The question is which of 9 crystals of the Cu3Au type has a Fermi velocity of 3.0 ×10⁵ m/s, within 0.1 ×10⁵ m/s. The Fermi velocity is calculated with SCAN in VASP, one candidate at a time. The crystal structures had been relaxed beforehand with PBE. For all candidates, the mean atomic mass is available beforehand:

```
candidate,mean atomic mass (u)
NbIr3,167.39
NbRh3,100.41
NbNi3,67.25
FeCo3,58.16
NbRu3,99.03
Fe3Pt,90.65
TaRu3,121.04
Mn3Pt,89.97
FeNi3,57.98
```

Within crystals of the Cu3Au type, those with a higher mean atomic mass have mostly shown a higher Fermi velocity in earlier results, and the selection follows this rule.

TaRu3 comes first and gives 4.9 ×10⁵ m/s.

Since the result exceeds the target, the next choice is NbNi3, whose mean atomic mass of 67.25 u is lower. It yields 1.6 ×10⁵ m/s.

From a linear estimate, the target should correspond to a mean atomic mass of about 90.07 u. Next is Mn3Pt, whose mean atomic mass of 89.97 u is nearest to that, giving 3.0 ×10⁵ m/s.

This is the crystal that matches 3.0 ×10⁵ m/s, found after three runs.